Screening crystals that contain iron for a wanted Debye temperature

We are looking among 12 crystals that contain iron for one with a Debye temperature of 293 K, to within 7 K. Each candidate is calculated separately with MACE-MPA-0 in MACE.

Each candidate's mean atomic mass is known in advance and given below.

```json
[
  {"candidate": "MnFeNi2", "structure": "C2/m", "mean atomic mass (u)": 57},
  {"candidate": "FeRuBi2O6", "structure": "R3", "mean atomic mass (u)": 67},
  {"candidate": "Fe2CoCu", "structure": "Cmmm", "mean atomic mass (u)": 59},
  {"candidate": "Fe3Co4Ni2Si3", "structure": "P-3m1", "mean atomic mass (u)": 50},
  {"candidate": "Ba2TaFeO6", "structure": "P4/mmm", "mean atomic mass (u)": 61},
  {"candidate": "MnFeNi4Pt2", "structure": "C2/m", "mean atomic mass (u)": 92},
  {"candidate": "Fe2Ni3", "structure": "C2/m", "mean atomic mass (u)": 58},
  {"candidate": "Mn2FeGe", "structure": "F-43m", "mean atomic mass (u)": 60},
  {"candidate": "FeNi2Pd", "structure": "I4/mmm", "mean atomic mass (u)": 70},
  {"candidate": "Ba2NbFeO6", "structure": "Fm-3m", "mean atomic mass (u)": 52},
  {"candidate": "MnFe2Pt", "structure": "P-6m2", "mean atomic mass (u)": 90},
  {"candidate": "FeAu7", "structure": "Fm-3m", "mean atomic mass (u)": 179}
]
```

Earlier results tell us that for crystals that contain iron, the Debye temperature is mostly lower when the mean atomic mass is higher. That guides the choice here.

We start with Fe3Co4Ni2Si3, which gives 389 K.

That is too high, so next we take a crystal with a higher mean atomic mass: MnFe2Pt, whose mean atomic mass is 90 u. It gives 296 K.

This is within the tolerance, so the search ends with this crystal after two runs.